Which of 12 crystals that contain copper has a density of 6.48 g/cm³, within 0.20 g/cm³, is determined by calculating the density of one candidate at a time with PET-OMat-S in UPET 0.3.1.

The mean atomic mass of each candidate is already known and is listed below.

| candidate | mean atomic mass (u) |
|---|---|
| GaCuSi (P-43m) | 53.78 |
| Li2AlCuAs2 (R3m) | 42.38 |
| AlGaCu2S4 (I-4) | 44.00 |
| CeCu2SiGe (I4mm) | 73.59 |
| La4NiCuO8 (Cmmm) | 57.56 |
| AlCoCu (half-Heusler) | 49.82 |
| CuAg (CsCl type) | 85.71 |
| CuBiS2 (P4/mmm) | 84.16 |
| ZnNiCuPd (F-43m) | 73.51 |
| CoCuAg2 (R3m) | 84.55 |
| Ni6CuAu5 (Pmm2) | 116.71 |
| Cu3SbS4 (I-42m) | 55.08 |

Earlier results show that for crystals that contain copper the density is mostly higher when the mean atomic mass is higher. The choice of candidates follows this trend.

The search begins with Cu3SbS4, which gives 4.61 g/cm³.

As the result lies below the target, ZnNiCuPd is chosen next for its higher mean atomic mass of 73.51 u. It yields 9.49 g/cm³.

Joining the two latest results by a straight line gives a mean atomic mass of roughly 62.14 u for the target. Among those left, La4NiCuO8, with 57.56 u, lies nearest. Its result is 6.55 g/cm³.

The value is within the tolerance of the target, so this is the crystal that was looked for, and three runs were needed.